The electron affinity of 17 films that contain gallium is computed candidate by candidate at the PBE level in SIESTA 5.4.2 until a value of 4.5 eV within 0.1 eV is obtained.

Below, the candidates are given with the band gap known from earlier calculations.

\begin{tabular}{lrrr}
\hline
candidate & crystal structure & film & band gap (eV) \\
\hline
Ga4BiSbP2(11-20) & – & 8 Å, Bi at the surface & 0.81 \\
Ga2AsN(11-20) & P3m1 & 7.3 Å & 0.59 \\
GaIn5As6(010) & Cm & 6.5 Å & 0.64 \\
AlGaSbAs(11-20) & P3m1 & 4.2 Å & 1.67 \\
GaIn4Sb5(010) & Cm & 4.6 Å & 1.12 \\
Ga3SbAs2(11-20) & P3m1 & 8.4 Å & 0.97 \\
GaAuTe2(11-20) & R3m & 6.8 Å & 0.26 \\
ScGaO3(100) & C2/m & 12.7 Å & 3.40 \\
Al2GaAs3(100) & I-4m2 & 6.0 Å & 0.38 \\
GaN(10-10) & wurtzite & 5.5 Å & 1.83 \\
Ga2O3(0001) & R-3c & 9.1 Å & 2.61 \\
GaAlP2(11-20) & P3m1 & 3.9 Å & 2.11 \\
Ga4SbAs2P(010) & Cm & 8.2 Å & 1.08 \\
Li2AlGaO4(010) & C2/m & 7.2 Å & 2.44 \\
Ga2SbAs(11-20) & P3m1 & 4.2 Å & 1.59 \\
GaP(11-20) & wurtzite & 9.7 Å & 1.63 \\
AlGa2In2As5(11-20) & R3m & 8.4 Å & 1.20 \\
\hline
\end{tabular}

For films that contain gallium, it is known from earlier results that the electron affinity is mostly smaller where the band gap is larger. This relation is applied when candidates are chosen.

The search begins with Ga4BiSbP2(11-20), for which an electron affinity of 3.4 eV is calculated. A smaller band gap is sought next because the value is too low, and GaAuTe2(11-20), with a band gap of 0.26 eV, gives 4.5 eV. This crystal is therefore the one sought, and the search was ended after two runs.